Finding the pressure at which Li4GaBSb2 (R-3m) reaches a given mean nearest-neighbour distance

The target is a mean nearest-neighbour distance of 2.71 Å for Li4GaBSb2 (R-3m), within 0.01 Å, and the setting to find is the pressure. The runs used PET-MAD-S 1.6 in UPET. The setup allows runs at 0, 1.5, 3 and 6 GPa and at no other settings.

At 3 GPa, the first run gives 2.68 Å.

The value so far is too low. Since pressure usually brings the atoms closer together, the next run was 1.5 GPa, which gave 2.70 Å. This meets the target of 2.71 Å within the tolerance, and the search stops after two runs.